**Screening crystals of space group P3m1 that contain sulfur for a given longitudinal speed of sound**

The aim is to find, among 16 crystals of space group P3m1 that contain sulfur, one with a longitudinal speed of sound of 5.1 km/s (tolerance 0.1 km/s). Each candidate is calculated in turn with SevenNet-0 in SevenNet.

Listed below is the mean atomic mass of each candidate, already known:

| candidate | mean atomic mass (u) |
|---|---|
| MgZnSeS | 50 |
| Hg6SeS5 | 120 |
| ZnHg2S3 | 94 |
| Zn3BeS4 | 42 |
| Cd5HgSe2S4 | 87 |
| Mg5HgSe2S4 | 51 |
| Zn2Cd2SeS3 | 66 |
| Zn5HgSe2S4 | 68 |
| Zn2TeS | 73 |
| Cd3HgSeS3 | 89 |
| ScAgS2 | 54 |
| Mg6TeSeS4 | 40 |
| Zn6TeSeS4 | 61 |
| Mg3Se2S | 44 |
| MgCdSeS | 62 |
| Zn3TeSeS | 72 |

The choice is guided by earlier results for crystals of space group P3m1 that contain sulfur: where the mean atomic mass is higher, the longitudinal speed of sound is mostly lower.

For MgCdSeS, the first candidate, the result is 4.0 km/s.

Too low. Next is Mg6TeSeS4, with the lower mean atomic mass of 40 u, giving 5.1 km/s.

This lies close enough to the target of 5.1 km/s, which makes this crystal the answer.